Selecting a crystal by substitution energy from cadmium-doped crystals

The question here is which of 8 cadmium-doped crystals has a substitution energy of 0.489 eV, within 0.100 eV. I calculated the substitution energy for one candidate at a time with LDA in CP2K 2026.2.

Earlier calculations provide the following values of the distance to the site's neighbours for the candidates.

| candidate | crystal structure | defect | mean distance to neighbours (Å) |
|---|---|---|---|
| In2SnBi2 | C2/m | Cd-doped, cell of 30 atoms | 2.9471 |
| ZnInAsSe | R3m | Cd-doped, cell of 28 atoms | 2.6444 |
| GaTe | P6_3/mmc | Cd-doped, cell of 32 atoms | 2.6902 |
| AlF3 | R-3c | Cd-doped, cell of 32 atoms | 2.0892 |
| BiSb5Te6Se3 | Cm | Cd-doped, cell of 30 atoms | 2.9276 |
| MgZnO2 | Cm | Cd-doped, cell of 24 atoms | 2.1554 |
| ZnIn2Se4 | I-4 | Cd-doped, cell of 35 atoms | 2.6100 |
| ZnCu2GeS4 | I-42m | Cd-doped, cell of 40 atoms | 2.4922 |

In earlier results for cadmium-doped crystals, those with a larger distance to the site's neighbours mostly had a lower substitution energy. I relied on this when choosing the next candidate.

1. A first calculation for Cd-doped AlF3 gave 9.937 eV.
2. The value was too high. Cd-doped BiSb5Te6Se3 has a larger distance to the site's neighbours (2.9276 Å) and gave 0.027 eV.
3. As the result was below the target, the next candidate needed a smaller distance to the site's neighbours. Cd-doped GaTe, with 2.6902 Å, gave 0.680 eV.

The results and the search rule place the wanted crystal at a distance to the site's neighbours between 2.6902 Å and 2.9276 Å. Because no untried candidate lies in that range, the search ends here after three runs. Of the crystals computed, Cd-doped GaTe came nearest, at 0.680 eV.